This search concerns TaW (Amm2): which strain along [100] under uniaxial stress brings its transverse strain to −0.843 %, within 0.080 %? Each run is a calculation with PET-OMat-S in UPET 0.3.1. The runs are restricted to the settings -2.4, -1.2, +1.2 and +2.4 %. Intermediate values cannot be computed.

A first run is made at −1.2 %. It gives 0.413 %. It is known that a crystal that is stretched in one direction usually shrinks across it. With the current value too high, this points to +1.2 % as the next setting, which gives −0.420 %. From a straight line through the last two points, about +2.4 % is expected to meet the target. The nearest setting is +2.4 %, and it gives −0.807 %. The target is −0.843 %, and this result falls within the tolerance. The search ends after three runs.